The question for Si (diamond) is at which pressure its volume per atom reaches 20.07 Å³, within 0.02 Å³. We are answering it with PBE calculations in CP2K. We can carry out the calculations at 0, 0.5, 1 and 1.5 GPa, and at no other settings.

Starting from 1 GPa, we get 20.16 Å³. Our current value is too high, and pressure lowers the volume per atom. That tells us which side to search, so the next setting was 1.5 GPa, giving 20.06 Å³. With that inside the tolerance, we can stop. The search used two runs altogether.